Question for this entry: which of the 12 crystals that contain scandium reaches a Debye temperature of 489.56 K (within 10.00 K)? Each candidate gets its own SevenNet-l3i5+D3(BJ) calculation in SevenNet.

Here is the volume per atom of each candidate, as known from earlier work:

```
candidate	volume per atom (Å³)
LaScTa2O8 (P2)	12.868
Sc3Zn2AlO8 (R-3m)	11.350
YScAl2O6 (P-3m1)	11.106
GdScO3 (Pnma)	12.513
GdYSc2O6 (Pmn2_1)	12.416
La2YScO6 (R3)	14.592
ScZnInO4 (R3m)	12.837
Sc5Al3N8 (R-3m)	10.050
YSc5In2N8 (R3m)	12.019
ScAuO2 (R-3m)	13.895
ScTaPb2O6 (Amm2)	13.851
ScInO3 (R-3)	12.377
```

I go by a trend among crystals that contain scandium: a larger volume per atom usually comes with a lower Debye temperature.

Candidate 1 is GdYSc2O6. Result: 520.19 K.

To bring the value down I chose GdScO3, whose volume per atom of 12.513 Å³ is larger. Its result is 482.60 K.

Good enough: this crystal meets the target, and it took two runs.